### Screening crystals of four elements by effective hole mass

Which of 14 crystals of four elements has an effective hole mass of 0.56 mₑ, within 0.07 mₑ? The effective hole mass is calculated with HLE17 in VASP, one candidate at a time. Structures come from a prior relaxation with r2SCAN.

The table lists the band gap for each candidate, taken from earlier calculations.

| candidate | band gap (eV) |
|---|---|
| MgZnHgS3 (P3m1) | 1.8 |
| AgAu3Bi4O8 (Imm2) | 2.1 |
| Mg2Cd2HgTe5 (R3m) | 1.1 |
| Al3B2As3P2 (R3m) | 0.9 |
| Mg2ZnCd2Te5 (R3m) | 1.7 |
| Ga2BSbAs2 (P3m1) | 0.8 |
| ZnBeSn2As4 (I-42m) | 0.4 |
| In2CuAuS4 (I-4) | 0.6 |
| YSc2In2N5 (R-3m) | 1.2 |
| ScAlSb2O6 (R3m) | 4.0 |
| AlGa2In2P5 (R3m) | 1.3 |
| Al2GaBiAs2 (I-4m2) | 0.4 |
| Ga2CuAuS4 (I-4) | 1.2 |
| Sc2AlIn2N5 (R-3m) | 1.8 |

For crystals of four elements, earlier results show band gap and effective hole mass mostly rising together. A larger band gap therefore points to a larger effective hole mass. The first candidate is AgAu3Bi4O8, with an effective hole mass of 1.90 mₑ. Since the result lies above the target, Al2GaBiAs2 comes next, with a smaller band gap of 0.4 eV. Its value is 0.08 mₑ. By a linear estimate from the last two results, the target lies near a band gap of 0.8 eV. The closest candidate left is Ga2BSbAs2 (0.8 eV), which yields 0.13 mₑ. This is too low, so the next candidate has a larger band gap: AlGa2In2P5, at 1.3 eV. It gives 0.28 mₑ. Since the result lies below the target, Mg2ZnCd2Te5 comes next, with a larger band gap of 1.7 eV. Its value is 0.39 mₑ. A larger band gap should raise the result, so MgZnHgS3 (1.8 eV) follows and gives 0.59 mₑ. The search ends here. This crystal meets the target of 0.56 mₑ.